This search runs through 14 crystals of space group P6_3/mmc to find a mean nearest-neighbour distance of 2.2711 Å, allowing 0.0300 Å. Calculations with PBEsol in VASP are done for one crystal at a time.

For all candidates, the mean atomic mass is known in advance. The values are as follows.

| candidate | mean atomic mass (u) |
|---|---|
| PtRu2 | 132.41 |
| InN | 64.41 |
| CoPd3 | 94.55 |
| Ca2Si | 36.08 |
| AgPbB | 108.63 |
| LiTaTe2 | 110.77 |
| Nb2PN | 57.70 |
| V2AsC | 47.20 |
| Ga2W | 107.76 |
| Zr2GaC | 66.05 |
| HfBeSi | 71.86 |
| ScTlS2 | 78.36 |
| TiClF | 34.10 |
| LiAu3 | 149.46 |

Among crystals of space group P6_3/mmc, a higher mean atomic mass has mostly gone with a larger mean nearest-neighbour distance in earlier results. The choice of candidates follows this.

The first candidate is CoPd3. Its mean nearest-neighbour distance comes out as 2.6503 Å.

Since the value is too high, the search moves to a lower mean atomic mass. V2AsC, with 47.20 u, gives 2.1698 Å.

The last two results, taken on a straight line, point to a mean atomic mass near 57.18 u. The next candidate is therefore Nb2PN, at 57.70 u, which gives 2.2776 Å.

The result matches the target of 2.2711 Å within the tolerance. This crystal is the one looked for.